Among 15 crystals of space group I-4m2, we look for a Debye temperature of 405 K within 10 K, calculating one candidate after another with r2SCAN in VASP 6.6.1.

The table lists the volume per atom for each candidate, taken from earlier calculations.

```
candidate   volume per atom (Å³)
Al3SbAs2                    25.0
In2CuAsTe2                  29.7
Al2BAsP2                    18.1
Ga3As2P                     21.9
In2CuBiSe2                  28.9
Zr2SiGeO8                   11.4
Si2Ge                       20.9
Mg3Be2Se4S                  21.6
In2CuAsSe2                  25.9
Ga2BAsP2                    17.9
Al3As2P                     22.0
Si2Sn                       24.6
AlGa2Sb3                    29.1
In2BAsP2                    21.2
AlIn4As5                    27.3
```

Candidates are chosen using a trend seen in earlier results for crystals of space group I-4m2. Those with a larger volume per atom mostly show a lower Debye temperature.

We begin with Al3As2P, which gives 448 K.

To bring the value down, the next candidate has a larger volume per atom. This is Al3SbAs2 at 25.0 Å³, giving 362 K.

From the last two results, a linear estimate points to a volume per atom of roughly 23.5 Å³. Among those left, Si2Sn is closest with 24.6 Å³. It returns 399 K.

This is within the tolerance, so this crystal is the one sought.